For Ti2Sn3S10 (C2/m), which strain along [010] under uniaxial stress gives a mean nearest-neighbour distance of 2.477 Å, within 0.001 Å? I find out by running PBE+D3(BJ) calculations in VASP. For this exercise, runs are possible at 0, +0.75, +1.5 and +2.25 % only.

At +2.25 %, the first result is 2.479 Å. The current result is too high. I use the fact that stretching a crystal usually moves its atoms apart to choose the side, and run +0.75 %. The result is 2.473 Å. A straight line through the last two runs reaches the target at about +1.75 %. The nearest setting available is +1.5 %, and it gives 2.477 Å. This is within the tolerance of the target, so I stop here after three runs.

For reference, I collect every run from the steps above in the following table, in the order in which they were made.

```
strain (%)  mean nearest-neighbour distance (Å)
2.25                                      2.479
0.75                                      2.473
1.5                                       2.477
```